Finding the biaxial strain in the (001) plane that gives AlGa3In2As6 (Cm) a chosen mean nearest-neighbour distance

For AlGa3In2As6 (Cm), what biaxial strain in the (001) plane gives a mean nearest-neighbour distance of 2.523 Å within 0.001 Å? Calculations with MACE-MPA-0, done in MACE 0.3.16, will tell us. The available settings are 0, +0.5, +1 and +1.5 %. Any answer therefore has to be one of these values.

A first run at +0.5 % returns 2.518 Å.

The result so far is too low. Since stretching a crystal usually moves its atoms apart, the next setting should lie on the side that corrects this, so we ran +1 %, which gave 2.523 Å. This result meets the target within the tolerance, so we stopped the search at this point.